Using PET-OMat-S+D3(BJ) in UPET, we calculate the change in volume per atom of 12 point defects in crystals that contain arsenic one after the other until one of them comes within 0.10 % of −1.29 %. Earlier calculations provide the distance to the site's neighbours of every candidate, as summarized in the following table.

```
candidate,crystal structure,defect,mean distance to neighbours (Å)
GaIn3AsN3,Cm,"8.33% S, +1% biaxial strain in the (11-20) plane",2.4854
GaIn3Sb2As2,P3m1,"Pb-doped, cell of 32 atoms",2.8377
Ga3InAs4,Amm2,"Hg-doped, cell of 32 atoms",2.5845
Sb2AsS2,C2/m,"Te-doped, cell of 30 atoms",2.7972
Al2SbAs,R3m,"Si-doped, +1.5% biaxial strain in the (0001) plane, cell of 28 atoms",2.5355
Al2In3As3P2,R3m,"Ge-doped, cell of 30 atoms",2.4112
In3SbAsP,Pm,"Te-doped, cell of 24 atoms",2.8797
Ga4InAs3P2,R3m,"Ge-doped, cell of 40 atoms",2.4548
In2AsP,P3m1,8.33% Si,2.5457
Al2AsP,R3m,"Pb-doped, +0.5% biaxial strain in the (0001) plane, cell of 28 atoms",2.6698
GaInSbAs,R3m,14.3% Sn,2.7083
Ga3In2As5,I-4m2,"Sn-doped, cell of 30 atoms",2.6458
```

In point defects in crystals that contain arsenic, as earlier results show, the change in volume per atom is mostly larger when the distance to the site's neighbours is larger. This served as our guide in the search. First we calculate Si-doped Al2SbAs and obtain −0.34 %. The result is above the target. We therefore pick Ge-doped Ga4InAs3P2, whose distance to the site's neighbours is smaller at 2.4548 Å, and obtain −1.06 %. A straight-line estimate through the latest two results gives a distance to the site's neighbours of about 2.4290 Å. Of the candidates not yet calculated, Ge-doped Al2In3As3P2 lies nearest, at 2.4112 Å, and yields −1.29 %. That matches the target of −1.29 %, and the search stops after three runs.